At which biaxial strain in the (0001) plane does the maximum zone-centre phonon frequency without LO shift of SiSn (wurtzite) come to 355 cm⁻¹, within 1 cm⁻¹? This was determined from GFN1-xTB calculations in tblite 0.8.0. The available settings are limited to -0.5, 0, +0.5 and +1 %.

A first calculation was made at 0 %, giving 361 cm⁻¹. As the result is too high and the direction is not yet clear from one point, +0.5 % was tried as well. This gives 359 cm⁻¹. The last step went the right way but not far enough, so +1 % is tried next. It gives 355 cm⁻¹. The result is close enough to the target of 355 cm⁻¹, and three runs were needed in total.